### Searching over the biaxial strain in the (100) plane for a target minimum optical phonon frequency in Si3GeO8 (C2/m)

We wish to determine the biaxial strain in the (100) plane that brings the minimum optical phonon frequency of Si3GeO8 (C2/m) to 199.4 cm⁻¹, to within 0.5 cm⁻¹. The calculations are made in VASP with PBEsol. Only the settings -1, 0, +1 and +2 % are available for the calculations.

We begin at 0 % and obtain 200.9 cm⁻¹. We are above the target, and from one result we cannot yet tell the direction. We therefore calculate at −1 % as well, with the result 198.3 cm⁻¹. No available setting gives a result within the tolerance. The neighbouring settings −1 % and 0 % give results on either side of the target of 199.4 cm⁻¹, yet both miss it. Of these, −1 % comes closest, with 198.3 cm⁻¹. Interpolating linearly between them, we would expect the target at about −0.6 %.